To locate the biaxial strain in the (0001) plane giving an effective electron mass of 0.54 mₑ (within 0.01 mₑ) for ZrHf3Se4S4 (P3m1), a series of PBE calculations was run in CP2K. Prior to these calculations, the structures were relaxed with PBE+D3(BJ). The grid of settings comprised 0, +0.8, +1.6 and +2.4 % only.

The search began at 0 %, where the value was 0.50 mₑ.

The starting run was made at the end of the available range, and its value was too low. Only settings on one side were left, and +0.8 % was tried next. It gave 0.54 mₑ. This was within the tolerance, and the search ended.